The aim of this part of the work was to locate the biaxial strain in the (11-20) plane for which the minimum direct gap of Ge3TeSeS (P3m1) equals 0.467 eV within a tolerance of 0.006 eV. The calculations were carried out with PBE in GPAW. Since runs are possible only at -2.25, -1.5, -0.75 and 0 %, the answer is restricted to these values.

The search started from 0 %, which gives a value of 0.586 eV. With the first run at the edge of the range giving too high a value, the search could continue in one direction only, and the run at -0.75 % then gave 0.546 eV. From a linear estimate through the previous two runs, the target should lie at about -2.23 %. The closest setting that can be used is -2.25 %, and it gives 0.466 eV. The result is thus within the tolerance, and the search concluded after three runs in total.